The objective is to find, among 10 crystals of space group P4mm, a crystal whose lattice parameter a is 3.78 Å within 0.04 Å. Each candidate is calculated separately with r2SCAN+D3(BJ) in GPAW. The mean atomic masses of the candidates are known beforehand and are tabulated below.

\begin{tabular}{lr}
\hline
candidate & mean atomic mass (u) \\
\hline
MgTiSe3 & 62 \\
MgTiO3 & 24 \\
MgTiS3 & 34 \\
MgSn5O6 & 59 \\
MgGeO3 & 29 \\
Na2Ag2TeSe & 78 \\
MgHfO3 & 50 \\
K2Ag2TeSe & 83 \\
CdSnO2 & 66 \\
Ca2H2BrCl & 33 \\
\hline
\end{tabular}

Earlier results for crystals of space group P4mm show that those with a higher mean atomic mass mostly have a larger lattice parameter a. This guides the choice of the next candidate. For MgTiSe3, the first candidate, the calculated lattice parameter a is 4.94 Å. Since the result exceeds the target, the next candidate should have a lower mean atomic mass. This is MgTiO3 (24 u), which gives 3.69 Å. A linear estimate from the last two results places the target near a mean atomic mass of 27 u. The closest remaining candidate is MgGeO3, at 29 u. Its result is 3.47 Å. Contrary to the rule of thumb, the result for MgGeO3 is further from the target than before. This shows that the mean atomic mass is not all that matters, and the search goes on. Since the result falls short of the target, the next candidate should have a higher mean atomic mass. This is MgTiS3 (34 u), which gives 4.69 Å. Using a linear estimate from the last two results, the target corresponds to a mean atomic mass of about 30 u. Ca2H2BrCl is closest with 33 u, and its calculation yields 3.81 Å. The crystal sought has thus been found after five runs.